Searching among crystals of space group Pm-3m for a given volume per atom

This section searches 10 crystals of space group Pm-3m for a crystal with a volume per atom of 17.0 Å³, to within 0.5 Å³. Each candidate in turn is calculated in VASP 6.6.1 with LDA. For every candidate the mean atomic mass is known in advance. The values are given below.

| candidate | mean atomic mass (u) |
|---|---|
| Sc3ZnO | 43 |
| YGa3N4 | 44 |
| Y3ZnN | 69 |
| Na3ClO | 24 |
| LaTi3B | 59 |
| Ni4N | 50 |
| RbAg3Cl4 | 69 |
| ZrIn3N4 | 61 |
| V4N3O | 33 |
| LaSc3B | 57 |

Previous results for crystals of space group Pm-3m indicate that a higher mean atomic mass mostly comes with a larger volume per atom. Candidates are chosen with this in mind.

The first candidate is Y3ZnN, whose volume per atom comes out at 20.3 Å³. Since the value exceeds the target, the search moves to LaTi3B, whose mean atomic mass of 59 u is lower. Its result is 17.0 Å³. Here the target of 17.0 Å³ is met, and the crystal in question has been found after two runs.